At which pressure does the density of InGeSbTe4 (I-4m2) reach 7.20 g/cm³, within 0.05 g/cm³? We answer this with calculations using PBEsol in the unnamed plane-wave code. Runs are available at 0, 2, 4, 6 and 8 GPa and at no other settings.

Starting at 4 GPa, the calculation returns 6.96 g/cm³. The result is too low, and pressure raises the density. Following that, we choose 8 GPa for the next run and obtain 7.36 g/cm³. From a linear estimate through the last two runs we get about 6.4 GPa, so we run at the nearest available setting, 6 GPa. It gives 7.17 g/cm³. This is within the tolerance of the target, so the search ends here after three runs.